To find the pressure at which Al2B4PN5 (P3m1) has a density of 2.542 g/cm³ (within 0.020 g/cm³), I ran rev-vdW-DF2 calculations in VASP. Only 0, 1.5, 3 and 6 GPa are available as settings for the runs.

The first run is at 0 GPa and gives 2.288 g/cm³. So far the value is too low. The next setting follows from the fact that pressure raises the density, which points to 1.5 GPa. Its result is 2.423 g/cm³.

Linearly, the last two runs point to about 2.8 GPa. The nearest setting is 3 GPa, and the calculation there gives 2.542 g/cm³. At 3 GPa the result is 2.542 g/cm³, so the target is met after three runs.